Selecting from crystals of three elements by density

The question is which of 9 crystals of three elements has a density of 6.293 g/cm³, within 0.300 g/cm³. The density is calculated with AM05 in SIESTA 5.4.2, one candidate at a time.

For all candidates, the mean atomic mass is known in advance:

| candidate | structure | mean atomic mass (u) |
|---|---|---|
| ZnGeN2 | R3m | 42 |
| Ge2SnO6 | C222 | 40 |
| YInAu2 | Heusler | 149 |
| ZrHfS4 | I-4m2 | 66 |
| SiGe5Sn2 | Pm | 79 |
| W2MoN3 | P3m1 | 84 |
| TiTa3N2 | P3m1 | 103 |
| Si14GePb | P-42m | 42 |
| In2SbP | P-4m2 | 96 |

For crystals of three elements, earlier results show that a higher mean atomic mass mostly goes with a higher density, and this guides the choice.

For TiTa3N2, the first candidate, the density comes out as 13.296 g/cm³. Since the result is too high, Ge2SnO6 is taken next, with its lower mean atomic mass of 40 u. It gives 3.623 g/cm³. A linear estimate from the last two results places the target near a mean atomic mass of 57 u. The closest remaining candidate is ZrHfS4 (66 u), which gives 4.792 g/cm³. A straight line through the two latest results suggests a mean atomic mass near 99 u. The remaining crystal closest to it is In2SbP (96 u), with a result of 5.208 g/cm³. No untried candidate has a mean atomic mass between 96 u and 103 u, the interval indicated by the results and by the rule guiding the search. The search therefore stops, with the 5.208 g/cm³ of In2SbP as the nearest result.